This entry seeks the strain along [0001] under uniaxial stress at which Zn2TeS (R3m) has a maximum zone-centre phonon frequency without LO shift of 286 cm⁻¹. A deviation of 1 cm⁻¹ is accepted. The runs use r2SCAN in GPAW 26.7.0. The permitted settings are 0, +0.75, +1.5 and +2.25 %. Runs at other settings are not possible.

The first run, at 0 %, gives 299 cm⁻¹. The first setting tried was the outermost one available. The value it produced was too high. Only one direction is left open. The next run uses +0.75 % and returns 295 cm⁻¹. Drawing a straight line through the last two results gives about +2.44 %. The closest setting available is +2.25 %. It yields 286 cm⁻¹. The result matches the target of 286 cm⁻¹ within the tolerance. The search stops after three runs.